### Search over share of S replaced by Se for a target Debye temperature of TaSN (P4/nmm)

The aim was to find the share of S replaced by Se at which the Debye temperature of TaSN (P4/nmm) reached 406.37 K, within 3.00 K. Each run was a PET-OMat-S calculation in UPET 0.3.1. The calculations could be set up only at the following settings: 0, 25, 50, 75 and 100 %.

A first run was made at 100 %, giving 351.36 K. Starting from an extreme setting gave a value that was too low. With every remaining setting on one side, 50 % was tried next, and the result was 378.18 K. The direction was right, but the target was not yet reached, so 25 % came next and gave 404.73 K. That value was close enough to 406.37 K, and the search stopped there, having taken three runs.